# Finding the pressure that gives AlAgSe2 (I-42d) a chosen band gap

For AlAgSe2 (I-42d), we search for the pressure that brings the band gap to 1.04 eV, allowing a deviation of 0.01 eV. All runs use LDA in PySCF 2.15.1. The crystal structures used here had been relaxed beforehand with PBE. Only the following settings are available for runs: 0, 1.5, 3 and 6 GPa.

We begin at 0 GPa and obtain 0.75 eV. An initial calculation at the limit of the range gave a value below the target. Only settings in one direction are therefore left, and 1.5 GPa follows with 0.83 eV.

Drawing a straight line through the last two results, we expect the target near 5.4 GPa. We run at 6 GPa, the closest setting available, and obtain 1.04 eV. The value falls within the tolerance, so no further runs are needed. In all, the search took three runs.